Which pressure brings BaSe (rock salt) to the wanted minimum direct gap

I searched for the pressure at which the minimum direct gap of BaSe (rock salt) is 2.375 eV, give or take 0.005 eV, using PBEsol in SIESTA 5.4.2. Runs are possible at 0, 0.5, 1 and 1.5 GPa and at no setting in between.

The first run, at 0 GPa, gave 2.411 eV. After the first result came back too high at an end of the range, the search could only go one way. 0.5 GPa was next in line and returned 2.377 eV. With that, the target of 2.375 eV is met within the tolerance, and the search is done.